I searched for the biaxial strain in the (0001) plane at which the minimum direct gap of GaInS2 (P-3m1) comes to 1.012 eV, with a tolerance of 0.030 eV, running PBE in GPAW. The structures were relaxed beforehand with PBE+D3(BJ), not with the method used for these values. I can only run the calculations at -1.5, -0.75, 0, +0.75 and +1.5 %, so the answer has to come from one of those settings.

My first run was at −1.5 %, which gives 1.308 eV.

With the first run placed at one end of the range of settings and its result too high, all remaining candidates lie on a single side. Among them, −0.75 % comes next, and it gives 1.155 eV.

From a linear estimate on the last two runs, the target should be at about −0.05 %. I went with 0 %, the nearest option, and it gives 1.003 eV.

Since this is within the tolerance, I ended the search here.